We searched among 10 crystals that contain magnesium for one with a band gap of 0.9 eV, within 0.1 eV, calculating the band gap with WC in Elk for one candidate at a time. Structural relaxation had been carried out separately with r2SCAN before the properties were computed. As a guide to the search, the table below lists the mean atomic mass of each candidate, which is already known.

| candidate | mean atomic mass (u) |
|---|---|
| MgS2 (R-3m) | 29 |
| MgTe (zinc blende) | 76 |
| Mg4SiGe (P4/mmm) | 33 |
| MgGeN2 (R-3m) | 31 |
| MgCdGe (half-Heusler) | 70 |
| MgS (zinc blende) | 28 |
| MgIr2Si (Heusler) | 109 |
| MgScNO (P4/mmm) | 25 |
| MgAu3 (Cu3Au type) | 154 |
| MgPd3 (Cu3Au type) | 86 |

Among crystals that contain magnesium, earlier results indicate that a higher mean atomic mass is mostly accompanied by a smaller band gap. This relation was used to select the next candidate.

The initial calculation, for MgCdGe, gives 0.0 eV. This is below the target, so we turned to a crystal with a lower mean atomic mass, namely Mg4SiGe (33 u), which gives 0.0 eV. As the value lies below the target, the search continued with MgScNO, which has a lower mean atomic mass of 25 u and gives 0.8 eV. This candidate is accordingly the crystal in question, which brought the search to an end.